Suppose we want the mean nearest-neighbour distance of W3MoSe6S2 (P3m1) to be 2.4547 Å, within 0.0010 Å. At which strain along [1-100] under uniaxial stress does this happen? We find out through calculations with PET-OMAD-S+D3(BJ), run in UPET. Only -3, -2, -1 and 0 % are available as settings for the runs, and any answer must be chosen from among them.

To get started, we calculate at 0 % and obtain 2.4685 Å. Because the current value is too high, we need to push it the other way. Here a basic physical fact helps: stretching a crystal usually moves its atoms apart. Following it, we choose -1 % and obtain 2.4618 Å. A linear estimate from the last two runs points to roughly -2.1 %. The nearest setting we can use is -2 %, which gives 2.4550 Å. That result is close enough to the target, 2.4547 Å, and the search ends after three runs.

All the runs from this walk-through are gathered in the next table, listed from first to last.

```
strain (%)	mean nearest-neighbour distance (Å)
0	2.4685
-1	2.4618
-2	2.4550
```